Among 14 crystals that contain nitrogen, a crystal with an effective hole mass of 0.27 mₑ (tolerance 0.04 mₑ) is sought. Candidates are calculated one after the other with r2SCAN using GPAW. The geometries used here had been relaxed with PBE.

In the following table, the band gap known from earlier calculations is shown for each candidate.

| candidate | structure | band gap (eV) |
|---|---|---|
| ScAlGa2N4 | P3m1 | 2.89 |
| YAlN2 | P3m1 | 2.36 |
| InAlN2 | Cm | 1.53 |
| ZnSiN2 | P3m1 | 1.05 |
| YSc2N3 | P-3m1 | 0.39 |
| Al3GaIn2N6 | P31m | 1.87 |
| AlGaIn2N4 | Cm | 1.12 |
| ZnSiN2 | R3m | 1.01 |
| Al5GaN6 | R3 | 4.26 |
| AlGaInN3 | Cc | 2.02 |
| B2PN | R3m | 0.51 |
| LiPN2 | I-42d | 4.32 |
| AlGa2B3P3N3 | P31m | 1.03 |
| YScBN3 | P3m1 | 0.53 |

Earlier results for crystals that contain nitrogen show that a larger band gap mostly goes with a larger effective hole mass. This is used to guide the choice of candidates. The search is begun with ScAlGa2N4, for which 0.61 mₑ is obtained. Since the result is too high, a smaller band gap is required. The candidate Al3GaIn2N6 (1.87 eV) gives 0.52 mₑ. Too high a value calls for a smaller band gap, and AlGaIn2N4, with 1.12 eV, is calculated next, yielding 0.33 mₑ. By a straight line through the last two points, the target lies near a band gap of 0.88 eV. ZnSiN2 (R3m), with 1.01 eV, comes closest and gives 0.65 mₑ. The result for ZnSiN2 (R3m) moved away from the target, contrary to the rule of thumb, so the band gap is evidently not the only factor. The search is continued. As the value lies above the target, B2PN is selected, having a smaller band gap of 0.51 eV. It gives 0.29 mₑ. The search is ended here, since this crystal is the one sought. It was found after five runs.